One at a time, 9 crystals that contain magnesium are calculated with r2SCAN0 in VASP 6.6.1 until one shows a band gap of 2.0 eV, within 0.3 eV. Listed below is the mean nearest-neighbour distance of each candidate, taken from earlier calculations.

| candidate | structure | mean nearest-neighbour distance (Å) |
|---|---|---|
| Mg2Si | antifluorite | 2.7325 |
| Mg4SiGe | P4/mmm | 2.7386 |
| MgBeHg2Te4 | P3m1 | 2.6703 |
| MgZn2BeTe4 | P3m1 | 2.5871 |
| MgBeCd2Te4 | P3m1 | 2.6704 |
| MgO | rock salt | 2.0854 |
| Mg2GaIn3O8 | R-3m | 2.0308 |
| Mg2Al3GaO8 | R-3m | 1.9146 |
| Mg2Ge | antifluorite | 2.7454 |

The choice is guided by earlier results for crystals that contain magnesium: in these, a larger mean nearest-neighbour distance mostly comes with a smaller band gap.

Calculated first, Mg2Al3GaO8 gives 7.8 eV. With the result above the target, MgBeHg2Te4 is chosen for its larger mean nearest-neighbour distance of 2.6703 Å. It gives 1.9 eV. After two runs, MgBeHg2Te4 gives 1.9 eV and meets the target.